This section searches 12 crystals of space group P-6m2 for a mean nearest-neighbour distance of 2.1704 Å, with a tolerance of 0.0200 Å. We compute the mean nearest-neighbour distance of one candidate after another with r2SCAN in VASP. We know the mean atomic mass of all candidates in advance, as the table below shows.

| candidate | mean atomic mass (u) |
|---|---|
| Hf2SO | 101.26 |
| Y2CuAgO4 | 51.65 |
| NiRu2Mo | 89.20 |
| SrAg4CS | 80.45 |
| SrCu4CS | 55.12 |
| ZrRuN2 | 55.08 |
| V4P2O | 40.24 |
| HfTaAlC | 99.61 |
| Sc2InP3 | 49.61 |
| HfV5N6 | 43.10 |
| Pd4SiGe | 87.73 |
| CaZnGeSb2 | 84.32 |

Within crystals of space group P-6m2, a crystal with a higher mean atomic mass mostly also has a larger mean nearest-neighbour distance, according to earlier results. The choice of the next candidate rests on this.

For Y2CuAgO4, our first candidate, the calculation yields 2.0222 Å.

Since the result falls short of the target, the next candidate has a higher mean atomic mass. We take SrCu4CS (55.12 u) and find 2.0948 Å.

The value lies below the target. We therefore choose SrAg4CS, with a higher mean atomic mass of 80.45 u, and obtain 2.3675 Å.

After three runs, the search ends without a match. The results so far, together with the rule that guides the search, place the wanted crystal at a mean atomic mass between 55.12 u and 80.45 u, but none of the untried candidates falls in that range. The closest result belongs to SrCu4CS, at 2.0948 Å.